This section describes a search among 9 crystals that contain copper for a Fermi velocity of 8.28 ×10⁵ m/s, within a tolerance of 0.50 ×10⁵ m/s. Each candidate was calculated in turn with optB88-vdW as implemented in SIESTA 5.4.2. For each candidate, the mean nearest-neighbour distance is already known from earlier calculations, as listed below.

| candidate | mean nearest-neighbour distance (Å) |
|---|---|
| CdCu (CsCl type) | 2.7611 |
| CuAg (WC type) | 2.7479 |
| Co2NiCu (P4/mmm) | 2.4625 |
| Ni2CuSn (Heusler) | 2.6036 |
| TiAlCu2 (P4mm) | 2.5646 |
| CoNiCu (Imm2) | 2.4842 |
| Cu2Pt (CdI2 type) | 2.5781 |
| CuAgPt (P3m1) | 2.6839 |
| ZnCu (CsCl type) | 2.5590 |

Among crystals that contain copper, a larger mean nearest-neighbour distance mostly goes with a higher Fermi velocity, according to earlier results. This guides which candidate to try next. We started with CuAg, which gives 11.67 ×10⁵ m/s. This is above the target, so we turned to CuAgPt, whose mean nearest-neighbour distance of 2.6839 Å is smaller. Its result is 8.43 ×10⁵ m/s. This crystal satisfies the target of 8.28 ×10⁵ m/s, which ends the search.